Question: which of 15 crystals that contain copper reaches a density of 8.872 g/cm³, within 0.200 g/cm³? I compute candidates one by one using PET-OMat-S in UPET.

Below, I list the known mean atomic mass of every candidate.

| candidate | mean atomic mass (u) |
|---|---|
| BaCu2As2 (I4/mmm) | 83 |
| FeCu4 (R-3m) | 62 |
| Cu3Pt (P4/mmm) | 96 |
| SrNiCuAs2 (I-4m2) | 72 |
| NaCu3F7 (C2/c) | 32 |
| Li2CuBr3 (P-3m1) | 53 |
| Zn2NiCu (Pmmm) | 63 |
| TiNbCu2 (Pmmm) | 67 |
| Ni2CuAg3Sn2 (Pm) | 93 |
| Zn2Al8NiCu (P422) | 39 |
| CuAgPdSn (Pm) | 99 |
| AlCoCu (I4mm) | 50 |
| LaCoCuGe2 (I-4m2) | 81 |
| LiCu2H6 (P321) | 16 |
| CoCu (R-3m) | 61 |

Guide for the choice: in earlier results for crystals that contain copper, crystals with a higher mean atomic mass have mostly had a higher density. I start with Cu3Pt, which gives 12.519 g/cm³. Above the target, so the next candidate should have a lower mean atomic mass. CoCu, at 61 u, gives 8.991 g/cm³. The result is close enough to 8.872 g/cm³. I take this crystal as the answer.